Which of 13 crystals that contain selenium has a volume per atom of 23.46 Å³, within 0.40 Å³? We calculated the volume per atom with rVV10 in the unnamed plane-wave code, one candidate at a time.

The mean atomic mass of each candidate is known and given in the table.

```
candidate   structure  mean atomic mass (u)
SnPb3Se4         C2/m                   132
Re2SeS3          P3m1                    91
W2TeSe3          Imm2                   122
GeSnTeSe2         R3m                    95
Fe2P2Se3S3         Cm                    51
Sc2TeSeS           Cm                    66
VFeSe2S2        P-6m2                    55
PbSeO3         P2_1/m                    67
Cr2SiGeSe6         R3                    68
Pb2SeS           Amm2                   131
PtSnSe2S2        P3m1                    89
Re3WTe3Se5       P3m1                   127
Hf3TaTeSe7       P3m1                   116
```

The choice of candidates followed a trend from earlier results for crystals that contain selenium. In these, the mean atomic mass and the volume per atom mostly rise together. The first candidate is Re2SeS3. Its volume per atom is 18.94 Å³. To raise the result, we chose Re3WTe3Se5, whose mean atomic mass is higher (127 u). This gives 23.31 Å³. With 23.31 Å³, Re3WTe3Se5 meets the target. This took two runs.